### What strain along [0001] under uniaxial stress brings Mn3W2Si (P6_3/mmc) to the wanted volume per atom

At which strain along [0001] under uniaxial stress does the volume per atom of Mn3W2Si (P6_3/mmc) reach 12.23 Å³, within 0.01 Å³? Calculations with PBEsol in GPAW answer this. The available settings are -3.6, -2.4, -1.2 and 0 %, and no other values can be run.

The search begins with a run at 0 %, which gives 12.37 Å³.
It is known that stretching a crystal usually gives it more volume. Since the value so far is too high, this points the search toward −2.4 %, and that setting gives 12.23 Å³.
This is within the tolerance of the target, so the search ends here.